Using UPET 0.3.1 with PET-MAD-S 1.6, we calculate the formation energy of 12 crystals of space group P312 one by one until one comes to −3.03 eV/atom, within 0.10 eV/atom.

Known values of the mean nearest-neighbour distance, from earlier calculations, are as follows:

| candidate | mean nearest-neighbour distance (Å) |
|---|---|
| NaCaLaBr6 | 2.93 |
| SrLiAlF6 | 1.90 |
| Ta4CN | 2.16 |
| BaGaAgF6 | 2.04 |
| LiZnAlF6 | 1.85 |
| Ti6VW3Si6 | 2.53 |
| NaCaLaI6 | 3.16 |
| BaNaGaF6 | 2.02 |
| Ti6V3WSi6 | 2.52 |
| Ta6CN2 | 2.16 |
| Nb6CN2 | 2.17 |
| V6CN2 | 1.99 |

Among crystals of space group P312, a larger mean nearest-neighbour distance has mostly gone with a higher formation energy in earlier results, and the search uses this as a guide.

The calculation for NaCaLaI6, the first candidate, yields a formation energy of −1.86 eV/atom. Too high. The next choice is NaCaLaBr6, whose mean nearest-neighbour distance of 2.93 Å is smaller, and its result is −2.27 eV/atom. A linear estimate from the last two results gives a mean nearest-neighbour distance of about 2.50 Å. The closest remaining candidate is Ti6V3WSi6, at 2.52 Å, which yields −0.77 eV/atom. With Ti6V3WSi6, the result moved away from the target despite its mean nearest-neighbour distance. The mean nearest-neighbour distance is therefore not all that counts, and we continue. To bring the value down, the next candidate has a smaller mean nearest-neighbour distance. This is SrLiAlF6 at 1.90 Å, giving −3.89 eV/atom. A straight line through the last two results puts the target at a mean nearest-neighbour distance of about 2.07 Å. Of the remaining candidates, BaGaAgF6 comes nearest (2.04 Å), and it gives −2.97 eV/atom. With this, the crystal that was looked for is found.